Setting the share of N replaced by C to reach a chosen lattice parameter c in TiNbN2 (P4/mmm)

The aim is to find the share of N replaced by C that gives TiNbN2 (P4/mmm) a lattice parameter c of 4.296 Å, to within 0.004 Å. We run calculations with PBEsol in VASP 6.6.1 to find it. Only the following settings are possible for the runs: 0, 25, 50, 75 and 100 %.

We begin with a run at 100 %. It gives 4.367 Å. The search started at one end of the range, and the result was too high. That leaves only the settings on one side. I chose 50 % for the next run. The result was 4.349 Å. The last step went the right way, but not far enough. So we go further, to 25 %. This gives 4.337 Å. The direction was right, but the step was too small. A run at 0 %, further along, gives 4.295 Å. This is within the tolerance, and the search is finished. An interpolation between the runs puts the exact value of 4.296 Å at about 0.6 %.

Every run from the steps above appears in the table below, with the first run at the top.

```
share replaced (%)  c (Å)
100                 4.367
50                  4.349
25                  4.337
0                   4.295
```